The target is a minimum direct gap of 1.99 eV for TiNiSi (half-Heusler), within 0.01 eV. The corresponding biaxial strain in the (110) plane is located by a sequence of G0W0@PBE calculations in VASP 6.6.1. The crystal structures used here had previously been relaxed with PBE. The set of settings at which runs are possible is limited to -3.6, -2.4, -1.2 and 0 %.

At 0 %, the first calculation yields 2.05 eV.

The search began at an extreme of the available settings. The value obtained there was too high, which leaves only settings on one side. Of these, -2.4 % is taken next and gives 1.92 eV.

From a linear estimate based on the last two runs, the target lies at about -1.1 %. The next run is therefore made at -1.2 %, the nearest available setting, and gives 1.99 eV.

The result is within the tolerance, so the search is complete after three runs.